Search among crystals of space group P3m1 that contain nitrogen for a given elastic constant C11

Target: an elastic constant C11 of 180.60 GPa, within 10.00 GPa, among 16 crystals of space group P3m1 that contain nitrogen. Each candidate is calculated separately with PET-OMAD-S in UPET 0.3.1.

Earlier calculations give the following values of the volume per atom for the candidates.

| candidate | volume per atom (Å³) |
|---|---|
| AlGa3PN3 | 13.2 |
| Ta2V2CN | 11.9 |
| Al2InB3N6 | 8.9 |
| NbMo2CN2 | 10.3 |
| Ga2PN | 15.5 |
| Ga5InAs5N | 21.6 |
| HfTiWN3 | 10.2 |
| AlInSbN | 21.4 |
| HgGeAsN | 19.6 |
| Al6PN5 | 11.7 |
| Al5GaAs2N4 | 14.0 |
| ZrHf2C2N | 12.1 |
| AlGaBN3 | 9.3 |
| In2PN | 20.2 |
| B2PN | 8.7 |
| Zr2Ta2CN | 14.7 |

Among crystals of space group P3m1 that contain nitrogen, a larger volume per atom mostly goes with a lower elastic constant C11, according to earlier results. The choice of the next candidate follows this trend.

Al6PN5 is taken first. Result: 269.12 GPa. Too high. Moving to a larger volume per atom, Zr2Ta2CN (14.7 Å³) is calculated next and gives 325.46 GPa. The rule fails for Zr2Ta2CN, whose result is further from the target. The volume per atom is not all that counts. Since the result exceeds the target, the search turns to HgGeAsN, whose volume per atom is larger, at 19.6 Å³. Its result is 116.19 GPa. The value is below the target. The next candidate, Ga2PN, has a smaller volume per atom (15.5 Å³) and gives 174.88 GPa. This meets the target within the tolerance, and the search among the crystals ends here.